**Picking out one of the crystals that contain copper by its density**

Here we search 12 crystals that contain copper for one whose density comes to 12.2 g/cm³ within 0.3 g/cm³. Calculations with PBE in SIESTA are run for one candidate at a time. To guide the search, we can use the mean atomic mass of each candidate, which is already known and given in the table.

```
candidate   structure  mean atomic mass (u)
Sr2CuI2Cl4     I4/mmm                  70.5
Cu3Pt           Fm-3m                  96.4
NiCuGe2          Pnnm                  66.9
Li2InCu       Heusler                  48.1
TaCo2Cu        P4/mmm                  90.6
NiCuPdSn        F-43m                  86.8
ZnCu             R-3m                  64.5
ScCu2          I4/mmm                  57.3
LaCu5          P6/mmm                  76.1
CuRu2        fluorite                  88.6
Cu2ZnSnS4      Pmn2_1                  54.9
NiCu2Ir          P4mm                  94.5
```

To choose among the candidates, we relied on a trend seen in earlier results for crystals that contain copper: a higher mean atomic mass mostly goes with a higher density. The first candidate is Li2InCu, and its density comes out as 5.1 g/cm³. We need to bring the value up, so the next crystal should have a higher mean atomic mass. We pick NiCuPdSn (86.8 u) and get 9.7 g/cm³. That lies below the target, so we move to Cu3Pt, which has a higher mean atomic mass of 96.4 u. The calculation gives 12.3 g/cm³. This crystal fulfils the target of 12.2 g/cm³. It is the one we were looking for, found after three runs.